Tuning the Debye temperature of Pt (fcc) by share of Pt replaced by Ru

For Pt (fcc), the share of Pt replaced by Ru is sought that gives a Debye temperature of 333 K, with a tolerance of 20 K. All runs use PET-OMAD-S in UPET. The protocol allows calculations at 0, 25, 50, 75 and 100 % and at no intermediate or further settings.

Run 1, at 50 %, gives 419 K.

This is too high. As the direction is not yet known, a second run is made at 0 %, giving 186 K.

A straight line through the last two runs reaches the target at about 32 %. The nearest available setting is 25 %, which gives 331 K.

The result agrees with the target of 333 K to within the tolerance, so the search is complete after three runs.